### Crystals that contain carbon with a chosen density

We search 12 crystals that contain carbon for a density of 10.3 g/cm³, within 0.4 g/cm³. The calculations use SCAN in VASP. One candidate is done at a time.

The mean atomic mass of each candidate is already known:

| candidate | structure | mean atomic mass (u) |
|---|---|---|
| Si2GeC | I2_12_12_1 | 35.20 |
| TaNbC2 | P4/mmm | 74.47 |
| Ti5C2N3 | R-3m | 30.54 |
| ZrRu3C | Pm-3m | 81.29 |
| W2SiC | Pmm2 | 101.94 |
| GePb4C3 | Amm2 | 117.18 |
| Hf4C3N | Pm-3m | 95.50 |
| WSiC2 | P-4m2 | 58.99 |
| Hf8C5 | R-3m | 114.46 |
| SiSnPbC | Pmn2_1 | 91.50 |
| Si5Ge2C3 | P3m1 | 32.17 |
| TaNbC2 | P-6 | 74.47 |

Earlier data on crystals that contain carbon help here. Those with a higher mean atomic mass tend to have a higher density. So the mean atomic mass points to the next candidate.

For Si2GeC, the first candidate, the calculation gives 3.8 g/cm³. The result is below the target. So the next pick is Hf4C3N, with a higher mean atomic mass of 95.50 u. It gives 13.2 g/cm³. Too high. Next comes a crystal with a lower mean atomic mass, TaNbC2 (P-6) (74.47 u). Result: 10.1 g/cm³. This is the crystal that was sought.